Which of 13 crystals that contain copper has a Young's modulus of 198.89 GPa, within 3.00 GPa? The Young's modulus is calculated with MEAM in LAMMPS 22 Jul 2025, one candidate at a time.

Each candidate's mean nearest-neighbour distance is already known from earlier calculations, as listed below.

| candidate | structure | mean nearest-neighbour distance (Å) |
|---|---|---|
| Cu5Pt | C2/m | 2.5642 |
| Co7Cu | C2/m | 2.4927 |
| CoCu | R-3m | 2.5155 |
| CoCu2 | P-3m1 | 2.5284 |
| CoCu | Imma | 2.5351 |
| CoCu5 | P2/m | 2.5401 |
| CuAg | R-3m | 2.6843 |
| CoCu3 | Cmcm | 2.5339 |
| CoCu | P4/mmm | 2.5341 |
| Co2Cu | I4/mmm | 2.5017 |
| Cu5Pt | Cmmm | 2.5669 |
| CoCu2 | C2/m | 2.5157 |
| Co5Cu | P-3m1 | 2.4970 |

Earlier results for crystals that contain copper show that those with a larger mean nearest-neighbour distance mostly have a lower Young's modulus. This guides the choice of candidate. Starting with CoCu (Imma) gives 187.74 GPa. Too low. Next comes CoCu2 (C2/m), with a smaller mean nearest-neighbour distance of 2.5157 Å. Result: 160.33 GPa. CoCu2 (C2/m) breaks the rule of thumb by moving away from the target. The mean nearest-neighbour distance is not the only factor. The search continues from here. Since the value is too low, Co7Cu is tried next for its smaller mean nearest-neighbour distance of 2.4927 Å. It gives 210.80 GPa. Linear estimate: a mean nearest-neighbour distance of about 2.4981 Å. Nearest remaining candidate: Co5Cu, at 2.4970 Å. Result: 207.73 GPa. Since the value is too high, CoCu (R-3m) is tried next for its larger mean nearest-neighbour distance of 2.5155 Å. It gives 180.62 GPa. The last two results, joined by a straight line, reach the target at a mean nearest-neighbour distance of about 2.5030 Å. Of those left, Co2Cu (2.5017 Å) is closest. It gives 196.99 GPa. This crystal meets the target of 198.89 GPa, and the search ends after six runs.